To locate the biaxial strain in the (0001) plane giving a band gap of 0.79 eV (within 0.01 eV) for Zn2CdSeS2 (P3m1), a series of PBE calculations was run in GPAW 26.7.0. These calculations were performed on structures previously relaxed with PBEsol. The grid of settings comprised -2.4, -1.2, 0, +1.2 and +2.4 % only.

The first run, at +2.4 %, gave 0.82 eV. The starting run was made at the end of the available range, and its value was too high. Only settings on one side were left, and 0 % was tried next. It gave 0.75 eV.

A linear estimate from the last two runs placed the target near +1.4 %, so the next run was made at +1.2 %, the closest available setting. It gave 0.79 eV. This agreed with the target of 0.79 eV within the tolerance, and no more runs were needed after three runs.